For Cr2Al (I4/mmm), we searched for the strain along [100] under uniaxial stress that brings the mean nearest-neighbour distance to 2.4429 Å, allowing a deviation of 0.0010 Å, using r2SCAN+rVV10 as implemented in the unnamed plane-wave code. Runs are available at -2, -1, 0, +1 and +2 % and at no other settings.

Beginning at 0 %, we find 2.4385 Å.

The value so far is too low. Since stretching a crystal usually moves its atoms apart, the next run moved to +1 %, which gave 2.4436 Å. This meets the target of 2.4429 Å within the tolerance, which concludes the search.